At which share of Ba replaced by Sr does the lattice parameter a of BaSnO3 (cubic perovskite) come to 4.123 Å, within 0.004 Å? We answer this with SevenNet-l3i5 calculations in SevenNet. We can run the calculation at 0, 25, 75 and 100 %, and at no other setting.

The first run is at 75 %. It gives 4.131 Å. The result exceeds the target. We need a second point to see the trend. At 25 %, the value is 4.169 Å.

This moved away from the target. We turn around and try 100 %. The value is 4.112 Å. The search ends without a match. Neighbouring settings 75 % and 100 % bracket the target 4.123 Å. Both results lie outside the tolerance. Setting 75 % comes closest, with 4.131 Å. Interpolating between the two gives about 86 %.